The task is to find the biaxial strain in the (001) plane that puts the density of Zn3CdTe2Se2 (Pm) at 5.68 g/cm³, with a tolerance of 0.02 g/cm³. We calculate with Stillinger-Weber, using LAMMPS. The available settings are -2.4, -1.2, 0, +1.2 and +2.4 %. There are no runs at any other setting.

At 0 %, the result is 5.61 g/cm³. The value so far is too low. Since stretching a crystal usually lowers its density, the next setting to try is -2.4 %, on the side that this points to. It gives 5.77 g/cm³. On a straight line through the last two results, the target sits at about -1.0 %. At -1.2 %, the nearest setting, we get 5.69 g/cm³. At -1.2 % the result is 5.69 g/cm³, within the tolerance. Done after three runs.